The task was to find the volume per atom that brought the pressure of In (bcc) to −1.9 GPa, within 0.2 GPa. Each run was a BLYP calculation done in VASP 6.6.1. We could only run calculations at 27.745, 30.268, 31.529, 32.79, 34.051 and 35.312 Å³, so we limited the search to these settings.

The first run, at 27.745 Å³, gave 3.8 GPa. At this point the value was too high. We knew that a smaller volume means a higher pressure, so we chose 31.529 Å³ as the next setting, on the side that this pointed to. It gave 0.0 GPa. Still short of the target, we kept going in the same direction to 32.79 Å³. The result was −0.9 GPa.

We drew a straight line through the last two results. It crossed the target at about 34.2 Å³, so we ran the nearest available setting, 34.051 Å³, and got −1.4 GPa. The last two runs defined a straight line, which met the target at about 35.3 Å³. We chose 35.312 Å³ as the nearest setting, and it gave −1.9 GPa. That result fell within the tolerance of the target, and we ended the search after five runs.